Question: which of 13 crystals of space group P4/mmm reaches a density of 4.539 g/cm³, within 0.300 g/cm³? I compute candidates one by one using PBEsol in the unnamed code.

The table shows the mean atomic mass, which is known for all candidates.

| candidate | mean atomic mass (u) |
|---|---|
| K3Ta2NbS9 | 57.4 |
| Sr2HfNbO6 | 54.3 |
| TaMoCN | 75.7 |
| PtMo | 145.5 |
| LaSc2S4Br | 54.6 |
| MgZrAl2O6 | 26.5 |
| Ba2Ti3SnO9 | 45.4 |
| V3W | 84.2 |
| SrZn2Ag | 81.6 |
| Al2Ir | 82.1 |
| TiTaAl6 | 48.8 |
| Zn2In2Se3S | 78.7 |
| Co4NiAg2Pt | 88.2 |

For crystals of space group P4/mmm, earlier results show mean atomic mass and density mostly rising together: a higher mean atomic mass usually means a higher density. I pick candidates accordingly.

The search begins with LaSc2S4Br, with a density of 3.175 g/cm³. Too low. I pick K3Ta2NbS9, with a higher mean atomic mass of 57.4 u, and get 4.279 g/cm³. This crystal fits the requirement. Search complete.